Crystals that contain copper with a given mean nearest-neighbour distance

Which of 14 crystals that contain copper has a mean nearest-neighbour distance of 1.98 Å, within 0.03 Å? The mean nearest-neighbour distance is calculated for one candidate at a time with PBEsol in VASP 6.6.1.

Each candidate's mean atomic mass, known in advance, is given below.

```
candidate       structure  mean atomic mass (u)
ZnCd2CuO4            P3m1                 52.22
Zn2Cu4GeSnSe8        Amm2                 75.50
MnCoCu2O4           I-4m2                 38.12
FeCu3Se2S2           Cmm2                 58.57
NiCuSn             I4/mmm                 80.32
CuAu2Cl3            P-3m1                 93.97
NbCu3          Cu3Au type                 70.89
GaCu2BiO4           P-3m1                 58.72
Cu3SbTe2S2             C2                 78.96
CdCu2SnTe4           Aem2                108.58
Cu2AgBr3             Cmcm                 79.11
Co3Cu                R-3m                 60.09
NaGa2CuO4           P-6m2                 36.25
LiCuSn           P6_3/mmc                 63.07
```

Earlier results for crystals that contain copper show that those with a higher mean atomic mass mostly have a larger mean nearest-neighbour distance, which guides the choice of candidates.

Cu2AgBr3 is taken first and gives 2.52 Å.

To lower the result, MnCoCu2O4, with a lower mean atomic mass of 38.12 u, is calculated next: 1.98 Å.

This crystal meets the criterion, and the search concludes after two runs.